We searched 9 crystals that contain magnesium for a maximum zone-centre phonon frequency without LO shift of 316.1 cm⁻¹ (within 10.0 cm⁻¹). The maximum zone-centre phonon frequency without LO shift of each candidate was computed in turn with PBE in VASP.

For reference, the table below lists the mean nearest-neighbour distance of each candidate, taken from earlier calculations.

| candidate | structure | mean nearest-neighbour distance (Å) |
|---|---|---|
| Mg4ZnSe5 | C2/m | 2.7232 |
| MgAuP | Pnma | 2.5404 |
| SrMg2N2 | P-3m1 | 2.2935 |
| MgZnSe2 | R-3m | 2.7072 |
| MgC2 | I4/mmm | 1.5676 |
| MgCd3S4 | Amm2 | 2.5174 |
| MgZnO2 | P-4m2 | 1.9912 |
| Mg2ZnCdO4 | Pm | 2.0185 |
| MgPb2Se2S | P-3m1 | 2.8992 |

Among crystals that contain magnesium, a larger mean nearest-neighbour distance has mostly gone together with a lower maximum zone-centre phonon frequency without LO shift in earlier results. This trend guides which candidate we try next.

1. For MgZnSe2, the first candidate, we obtain 259.1 cm⁻¹.
2. Since the value is too low, the next candidate should have a smaller mean nearest-neighbour distance. We chose MgAuP, with 2.5404 Å, and found 323.1 cm⁻¹.

This is close enough to 316.1 cm⁻¹ to satisfy the tolerance, and we take this crystal as the result.